**The ionisation energy of MnBi2S4 (single layer) as a function of biaxial strain in its plane**

To pin down the biaxial strain in its plane at which MnBi2S4 (single layer) had an ionisation energy of 5.531 eV, within 0.006 eV, a series of PBEsol runs was made in VASP. Only a fixed set of settings was available for the simulations: -1, -0.5, 0, +0.5 and +1 %.

Starting at 0 %, the calculation returned 5.504 eV. The first value was too low. Without knowing which way to move, we ran a second calculation at -1 %, which gave 5.441 eV. The last two runs, joined by a straight line, pointed to roughly +0.43 %. At +0.5 %, the closest setting on offer, the result was 5.535 eV. This matched 5.531 eV closely enough, and the search was complete.